Candidates among crystals of two elements with a prescribed Debye temperature

Calculations with LDA in the unnamed plane-wave code, performed for one candidate at a time, were used to find which of 11 crystals of two elements has a Debye temperature of 174 K, within 20 K.

As a starting point, the following table gives the mean nearest-neighbour distance of each candidate from earlier calculations.

| candidate | structure | mean nearest-neighbour distance (Å) |
|---|---|---|
| Si3Ge | P2/m | 2.345 |
| Zn2Ge | antifluorite | 2.539 |
| LiPd7 | Fm-3m | 2.693 |
| TaN | P-62m | 2.063 |
| Mg2Si | antifluorite | 2.711 |
| PdAs2 | C2/c | 2.406 |
| WMo | Cmme | 2.700 |
| OsO3 | ReO3 type | 1.851 |
| ZnTe | zinc blende | 2.596 |
| CdTe | zinc blende | 2.775 |
| TiNi5 | F-43m | 2.388 |

In earlier results for crystals of two elements, those with a larger mean nearest-neighbour distance were mostly found to have a lower Debye temperature, and the candidates were selected accordingly.

We began with Zn2Ge, whose Debye temperature comes out as 196 K. Being too high, the value calls for a larger mean nearest-neighbour distance. For ZnTe, with 2.596 Å, the result is 233 K. The result for ZnTe moved away from the target, contrary to the rule of thumb, so the mean nearest-neighbour distance is evidently not the only factor. The search continues. Next, WMo was chosen for its larger mean nearest-neighbour distance of 2.700 Å, since the previous value was too high. It yields 413 K. For WMo, the value departs from the target despite the rule of thumb, showing that the mean nearest-neighbour distance is not all that matters. We proceeded with the search. With the value above the target, we turned to CdTe, whose mean nearest-neighbour distance is larger at 2.775 Å, giving 166 K. The search among crystals stopped here, with the sought crystal identified after four runs.